## Which of the crystals that contain mercury reaches the wanted formation energy?

Among 9 crystals that contain mercury, we look for a formation energy of −0.1401 eV/atom within 0.0100 eV/atom, running optB86b-vdW calculations in VASP for one candidate at a time. The following table gives the known mean atomic mass for each candidate.

```
candidate    structure  mean atomic mass (u)
HgGeS             P3m1                   102
LiMgHgPd         F-43m                    85
Rb2Hg7           P-3m1                   175
K2Hg7            P-3m1                   165
Mg2Hg3SeS4         R3m                    86
HgS           wurtzite                   116
Zn3HgTeSe2S         Pm                    89
Cd2HgSeS2         P3m1                    95
GaHgTe2         I4/mcm                   131
```

Among crystals that contain mercury, a higher mean atomic mass mostly goes with a higher formation energy, according to earlier results. The search uses this to pick candidates.

Our first calculation, for HgGeS, yields a formation energy of −0.2261 eV/atom.

The result is too low, so we move to a crystal with a higher mean atomic mass: HgS, with 116 u. It gives −0.1819 eV/atom.

By linear estimate from the last two results, the target lies near a mean atomic mass of 129 u. The closest remaining candidate, GaHgTe2 at 131 u, gives −0.1091 eV/atom.

This report ends the search with no match. The results and the search rule narrow the mean atomic mass of the wanted crystal to a range from 116 u to 131 u. The candidates we have not yet tried all lie outside that range. Of the results we have, GaHgTe2's −0.1091 eV/atom comes closest.